At which pressure does the mean nearest-neighbour distance of BAs (zinc blende) reach 2.03 Å, within 0.01 Å? Calculations with PET-OMat-S in UPET 0.3.1 answer this. Only the settings 0, 3, 6 and 12 GPa are available for runs.

Starting at 0 GPa, the calculation gives 2.09 Å.

Here the value is too high, and pressure usually brings the atoms closer together. This points to 6 GPa as the next setting, which yields 2.06 Å.

Drawing a straight line through the two latest points puts the target at roughly 12.0 GPa. At 12 GPa, the nearest available setting, the result is 2.03 Å.

This meets the target of 2.03 Å within the tolerance, and no further runs are needed.